To find which of 13 films that contain phosphorus reaches an ionisation energy of 5.34 eV within 0.05 eV, the candidates are calculated one after another with the unnamed code at the r2SCAN level. As a starting point, the mean nearest-neighbour distance of every candidate is available from earlier calculations, and these values are given in the following table.

| candidate | crystal structure | film | mean nearest-neighbour distance (Å) |
|---|---|---|---|
| GaIn2P3(11-20) | P3m1 | 8.1 Å | 2.43 |
| AlInP2(11-20) | P3m1 | 14.0 Å | 2.40 |
| Ga2InAsP2(010) | Imm2 | 12.0 Å | 2.40 |
| Sr2ZnBiP(010) | P2_1/m | 8.9 Å | 2.59 |
| In5Sb2P3(11-20) | R3m | 6.5 Å | 2.63 |
| Ga2AsP(11-20) | R3m | 11.8 Å | 2.37 |
| Ga3As2P(100) | I-4m2 | 6.0 Å | 2.39 |
| CdGeAsP(11-20) | R3m | 4.1 Å | 2.36 |
| Al2SbP(11-20) | P3m1 | 14.3 Å | 2.43 |
| NaSnP(11-20) | P6_3mc | 5.9 Å | 2.63 |
| AlGa2AsP2(11-20) | P3m1 | 3.9 Å | 2.31 |
| AlGa2In2P5(010) | Cm | 7.9 Å | 2.38 |
| GaInAsP(010) | Cm | 8.2 Å | 2.42 |

Earlier results for films that contain phosphorus show that those with a larger mean nearest-neighbour distance mostly have a lower ionisation energy, and this trend guided the choice of candidates.

The search starts with Al2SbP(11-20), for which the calculation gives 4.94 eV.

The value lies below the target, which points to a candidate whose mean nearest-neighbour distance is smaller. For CdGeAsP(11-20), with 2.36 Å, the result is 5.63 eV.

Joining the last two results by a straight line suggests a mean nearest-neighbour distance near 2.39 Å. The nearest remaining candidate is Ga3As2P(100), with 2.39 Å, for which the result is 5.34 eV.

This value matches the target of 5.34 eV within the tolerance, so this crystal is the one sought.